The aim is to find, among 10 crystals of three elements, one with a density of 11.33 g/cm³ within 0.20 g/cm³. Candidates are calculated one after the other with PBE in SIESTA.

The table below gives the known mean atomic mass of every candidate.

| candidate | mean atomic mass (u) |
|---|---|
| Ni2CuSn (P4/mmm) | 74.9 |
| Ba2In2O5 (Pmm2) | 64.9 |
| TiTaO4 (I-4m2) | 48.8 |
| GaAlAs2 (R3m) | 61.6 |
| AlNi2Ge (P4/mmm) | 54.2 |
| NbW3O8 (P2/m) | 64.4 |
| LiNiH2 (P4/mmm) | 16.9 |
| AlIn3N4 (P3m1) | 53.4 |
| Na5BrCl4 (I4/mmm) | 33.7 |
| InAg2Au (P3m1) | 131.9 |

The choice is guided by earlier results for crystals of three elements, in which a higher mean atomic mass mostly coincides with a higher density.

For the first candidate, Na5BrCl4, the density comes out as 2.30 g/cm³. This lies below the target. With its higher mean atomic mass of 131.9 u, InAg2Au is calculated next and gives 11.22 g/cm³. This crystal meets the target of 11.33 g/cm³ within the tolerance, and the search stops.